Using r2SCAN in the unnamed code, I calculated the minimum direct gap for one candidate at a time, to find which of 12 crystals that contain scandium reaches 3.95 eV within 0.20 eV.

From earlier calculations, the formation energy of every candidate is already known. The values are as follows.

| candidate | structure | formation energy (eV/atom) |
|---|---|---|
| KScTi2O6 | Amm2 | -3.168 |
| YSc3AlN5 | R3m | -1.888 |
| YSc4InN6 | Pm | -1.737 |
| LiScO2 | P6_3/mmc | -3.079 |
| Sc4InN5 | C2/m | -1.721 |
| Sc4GaN5 | I4/mmm | -1.757 |
| ScZnAlO4 | R3m | -3.012 |
| BaScBO3F2 | P-62c | -3.572 |
| Sc2O3 | Pna2_1 | -3.778 |
| Li2ScAlO4 | P-3m1 | -2.839 |
| ScCN | C2/m | -0.724 |
| Sc4InBP6 | P3m1 | -0.675 |

To choose the next candidate, I relied on earlier results for crystals that contain scandium: those with a higher formation energy mostly show a smaller minimum direct gap.

1. The first candidate was YSc4InN6, for which the minimum direct gap came out as 0.94 eV.
2. To bring the value up, the next crystal needed a lower formation energy. I took BaScBO3F2, with -3.572 eV/atom, and the result was 5.86 eV.
3. A straight line through the last two results puts the target at a formation energy of about -2.860 eV/atom. Of the candidates left, Li2ScAlO4 comes nearest, at -2.839 eV/atom, and it gave 4.14 eV.

That result identifies the crystal I was looking for, and no further candidates were examined.